## Which pressure gives Si7GeC6 (Cm) the wanted lattice parameter a

The task is to find the pressure at which Si7GeC6 (Cm) has a lattice parameter a of 11.0696 Å, to within 0.0070 Å. The calculations use PBEsol in SIESTA. Only the settings 0, 2, 4 and 8 GPa are available for runs.

The search begins at 2 GPa, with a result of 11.0317 Å.

The value so far is too low. Since pressure usually shortens the lattice parameters, the next run uses 0 GPa. It gives 11.0683 Å. The result lies within the tolerance, and the target of 11.0696 Å is met after two runs.